## Crystals that contain nitrogen screened for a target band gap

Among 13 crystals that contain nitrogen, the task is to find one with a band gap of 1.129 eV, within 0.090 eV. The band gap is calculated with BLYP in SIESTA, one candidate at a time. The crystal structures had been relaxed with PBE before these calculations were run. Each candidate's mean atomic mass is already available and is shown in the table below.

```
candidate  structure  mean atomic mass (u)
HfTi5CN5          Cm                 41.66
Sc2TiN3         Immm                 29.97
B4P3N            R3m                 18.77
ScGa2BN4          Pm                 31.41
Al4P3N           R3m                 26.86
HfMoN2         P-6m2                 75.61
Zr3Sn3N8          R3                 52.99
AlMoN         P4/nmm                 45.65
ZrHfMo4N6         R3                 61.46
ScAl2N3        P-3m1                 23.49
Al2GaInN4         P1                 36.82
YScInN3         P3m1                 48.45
Si3N4           P31c                 20.04
```

Among crystals that contain nitrogen, a higher mean atomic mass has mostly gone together with a smaller band gap in earlier results, and the search uses this to choose the next candidate.

The first candidate is Si3N4, and its band gap comes out at 4.803 eV. The result is above the target. We therefore move to a crystal with a higher mean atomic mass, namely ZrHfMo4N6 (61.46 u), which gives 0.000 eV. A linear estimate from the last two results places the target near a mean atomic mass of 51.72 u. The closest remaining candidate is Zr3Sn3N8 (52.99 u), which gives 1.073 eV. This is the crystal the search was looking for.